The task is to find, among 10 crystals that contain lithium, a crystal with an electronic permittivity of 5.051, within 0.200. Candidates are calculated one at a time with PBEsol in Quantum ESPRESSO.

Previously calculated values of minimum direct gap are as follows.

| candidate | minimum direct gap (eV) |
|---|---|
| LiBO2 (I-42d) | 7.304 |
| NaLi5P2 (P3m1) | 1.610 |
| LiSbF6 (Fm-3m) | 4.777 |
| LiZnP (half-Heusler) | 1.651 |
| Li2Se (antifluorite) | 3.355 |
| Cs2LiIrC6N6 (Fm-3m) | 5.571 |
| NaLi2As (Heusler) | 1.599 |
| LiGeBO4 (I-4) | 4.987 |
| LiF (wurtzite) | 7.591 |
| Li2WO4 (spinel) | 4.709 |

In earlier results for crystals that contain lithium, the electronic permittivity is mostly lower when the minimum direct gap is larger. This relation is used to select the next candidate.

The search starts with LiGeBO4, which gives 3.056. This is below the target, so the next candidate has a smaller minimum direct gap: Li2Se, with a minimum direct gap of 3.355 eV. It gives 4.428. Since the value falls short of the target, a crystal with a smaller minimum direct gap is chosen next. This is LiZnP, at 1.651 eV, which gives 9.995. Outcome of the screening: no match. Expected range of minimum direct gap, from the results and the search rule: 1.651 eV to 3.355 eV. Untried candidates in that range: none. Closest computed value: 4.428, for Li2Se.